Target: a density of 8.97 g/cm³ for Hf2GeN4 (I-42d), within 0.01 g/cm³. The strain along [001] under uniaxial stress is varied, and each run is calculated with BEEF-vdW in VASP. The available settings are limited to -2.4, -1.2, 0, +1.2 and +2.4 %.

The run at 0 % comes first and gives 8.89 g/cm³.
The result so far is too low. The search continues on the side indicated by the fact that stretching a crystal usually lowers its density, with −2.4 % giving 9.01 g/cm³.
A straight line through the two latest results meets the target near −1.6 %, so −1.2 % is run next. It gives 8.95 g/cm³.
Settings −2.4 % and −1.2 % are neighbours, and their results lie on either side of the target, 8.97 g/cm³. Neither is within tolerance, so no setting qualifies. The closest result is 8.95 g/cm³, for −1.2 %, and a straight line between the two reaches the target at about −1.6 %.